At which biaxial strain in the (0001) plane does the mean nearest-neighbour distance of SiC (R3m) reach 1.8938 Å, within 0.0009 Å? Calculations with revTPSS in VASP 6.6.1 answer this. At settings other than -1.2, 0, +1.2 and +2.4 %, no runs can be done.

Starting at 0 % yields 1.8847 Å. The value so far is too low. Since stretching a crystal usually moves its atoms apart, the next run moves to +1.2 %, which gives 1.8932 Å. The target of 1.8938 Å is met within the tolerance, and the search is complete after two runs.